The in-plane stress of ZnCoSiO4 (Imma) as a function of biaxial strain in the (100) plane

At what biaxial strain in the (100) plane does the in-plane stress of ZnCoSiO4 (Imma) reach −3.28 GPa within 0.70 GPa? Runs with rigid-ion Morse in LAMMPS 22 Jul 2025 settle this. Calculations are available only at -2, -1, +1 and +2 %, so the answer must be chosen from these settings.

Starting at −2 % gives −7.36 GPa. The value so far is too low. Since more stretching needs more tensile stress, the next run uses +1 %, which gives 3.41 GPa. A straight line through the two latest results gives about −0.9 % for the target. The nearest available setting, −1 %, yields −3.60 GPa. This agrees with the target of −3.28 GPa within the tolerance, so the search ends after three runs.